Locating a prescribed mean nearest-neighbour distance within crystals of four elements

Which of 12 crystals of four elements has a mean nearest-neighbour distance of 2.4399 Å, within 0.0400 Å? The mean nearest-neighbour distance is calculated for one candidate at a time with r2SCAN in the unnamed code.

The table below lists the mean atomic masses of the candidates, which are already known.

| candidate | mean atomic mass (u) |
|---|---|
| Zr2HfTiO8 (Immm) | 45 |
| La2MnCoO6 (R-3) | 49 |
| Si4GeSn2C5 (Cm) | 40 |
| HfPdWSi (Pmmm) | 124 |
| Al2InAs2P (P3m1) | 58 |
| HfTi2CN2 (Imm2) | 52 |
| BaAl2B2O7 (R32) | 27 |
| Na2BeSnS4 (I-4) | 38 |
| Cs2Sn2Br3Cl3 (Pmm2) | 85 |
| Ba6BiSbN2 (P-6m2) | 118 |
| PdPtSiGe (Pm) | 101 |
| FeNi4Pd2Pt (P4mm) | 87 |

In earlier results for crystals of four elements, the mean atomic mass and the mean nearest-neighbour distance mostly rise together, so a higher mean atomic mass points to a larger mean nearest-neighbour distance. This rule informs the choice.

For Si4GeSn2C5, the first candidate, the calculation yields 1.9626 Å. The value lies below the target. A higher mean atomic mass is called for, and Cs2Sn2Br3Cl3, at 85 u, gives 2.9557 Å. The straight line through the previous two results points to a mean atomic mass of about 62 u. The nearest candidate left is Al2InAs2P, whose mean atomic mass is 58 u. The result is 2.4394 Å. This lies within the tolerance. This crystal is the one that was sought.